# Finding the biaxial strain in the (0001) plane that gives Ni3TeO6 (R3) a chosen mean nearest-neighbour distance

Calculations with MACE-MPA-0, run in MACE, can tell us at which biaxial strain in the (0001) plane the mean nearest-neighbour distance of Ni3TeO6 (R3) comes to 1.9751 Å, within a tolerance of 0.0010 Å. Only the following settings can be computed: -3, -2, -1 and 0 %.

We begin at 0 %, which gives 1.9882 Å. With the current result too high, physics offers a clear hint: stretching a crystal usually moves its atoms apart. Following that hint, the search moves to −1 %, which gives 1.9812 Å.

Drawing a straight line through the two most recent results points to about −1.9 %. We take the closest setting, −2 %, and get 1.9747 Å. This is close enough to the target of 1.9751 Å, so the search stops after three runs.